A crystal with the wanted volume per atom among crystals of space group Cmcm that contain sulfur

I search 14 crystals of space group Cmcm that contain sulfur for a volume per atom of 17.2 Å³, within 0.6 Å³. Each candidate gets its own PBE calculation in VASP. The table below lists the mean atomic mass of each candidate, which is already known.

```
candidate	mean atomic mass (u)
CaIrS3	65.7
CuS	47.8
CaCuSO	37.9
CaFeSO	36.0
Au2S	142.0
Cu3Se2S	63.4
Nd2Mn2SiS8	52.5
MnSO4	25.2
FeSO4	25.3
KZrCuS3	48.3
Zn3Se2S	64.4
Cu2S	53.1
KZrAgS3	55.7
CsTmCoS3	76.2
```

Earlier results for crystals of space group Cmcm that contain sulfur show that those with a higher mean atomic mass mostly have a larger volume per atom, and I use that to guide the choice.

1. For CsTmCoS3, the first candidate, the volume per atom comes out at 26.6 Å³.
2. Too high, so I move to a lower mean atomic mass. MnSO4 has 25.2 u and comes out at 12.6 Å³.
3. A straight line through the last two results puts the target at a mean atomic mass of about 42.0 u. Of the crystals left, CaCuSO comes nearest (37.9 u), and it gives 15.6 Å³.
4. From the last two results, a straight line gives about 44.7 u for the mean atomic mass. I take CuS (47.8 u), the nearest candidate left, and get 17.2 Å³.

This lies within the tolerance, so the search ends with this crystal after four runs.